Question: at which biaxial strain in the (010) plane does the volume per atom of MoB (Cmcm) come to 10.269 Å³, within 0.009 Å³? I answer it with r2SCAN calculations in VASP. Only -0.5, 0, +0.5 and +1 % can be computed, so I stay with those.

Starting point 0 %. Result: 10.331 Å³.

So far the result is too high. I know that stretching a crystal usually gives it more volume. That points to -0.5 %, and there I got 10.269 Å³. That meets the target of 10.269 Å³, and I end the search.